This search looks for the biaxial strain in the (001) plane that brings the density of Fe (I4/mmm) to 7.888 g/cm³, with a tolerance of 0.010 g/cm³, using r2SCAN calculations run in the unnamed plane-wave code. We were able to run the calculations at 0, +0.8, +1.6 and +2.4 %, and at no other settings.

The initial setting is 0 %, and it gives 8.158 g/cm³.

With the value too high, the choice of the next setting follows from the fact that stretching a crystal usually lowers its density. Accordingly, +0.8 % is tried next, and it yields 8.058 g/cm³.

From a straight line through the latest two values, the target falls at roughly +2.16 %. Running the nearest setting, +2.4 %, gives 7.888 g/cm³.

This is within the tolerance of the target, so the search ends here.